r2SCAN calculations in the unnamed plane-wave code are used to find the uniaxial strain along z at which GaN (zinc blende) has a band gap of 1.96 eV, to within 0.01 eV. Runs are limited to 0, +0.5, +1, +1.5, +2, +2.5 and +3 %.

Starting at 0 %, the result is 2.17 eV.
With the first run at one end of the range and its value too high, there is only one direction left to search. +0.5 % comes next and yields 2.13 eV.
From a linear estimate, the target lies at about +2.62 %. Running the nearest setting, +2.5 %: 1.96 eV.
That lies close enough to the target of 1.96 eV, and the search stops here after three runs.